For 8 crystals of four elements, the question is which one has an effective hole mass of 0.376 mₑ within 0.050 mₑ. Runs use PBEsol+D3(BJ) with GPAW, one crystal at a time. The crystal structures were relaxed beforehand with r2SCAN+D3(BJ).

The following values of minimum direct gap come from earlier calculations on the candidates.

| candidate | structure | minimum direct gap (eV) |
|---|---|---|
| Cd3Bi2S2Cl8 | C2/m | 2.67 |
| Zn3Bi2S2Cl8 | C2/m | 2.69 |
| AgBiSCl2 | Cmcm | 0.87 |
| GeSn2Se5S | Cm | 0.52 |
| Ga8Te2Se3S3 | Cm | 0.86 |
| Al8Te2Se3S3 | Cm | 1.17 |
| Bi3SbTe4S2 | Cm | 0.35 |
| In8Te2Se3S3 | Cm | 0.35 |

Among crystals of four elements, a larger minimum direct gap has mostly gone with a larger effective hole mass in earlier results. The choice of the next candidate relies on this, within crystals of four elements only.

First candidate: In8Te2Se3S3, giving 0.159 mₑ.

This is too low, so a crystal with a larger minimum direct gap is next: Ga8Te2Se3S3, with 0.86 eV. It gives 0.342 mₑ.

With this result the crystal meets the target of 0.376 mₑ, after two runs in all.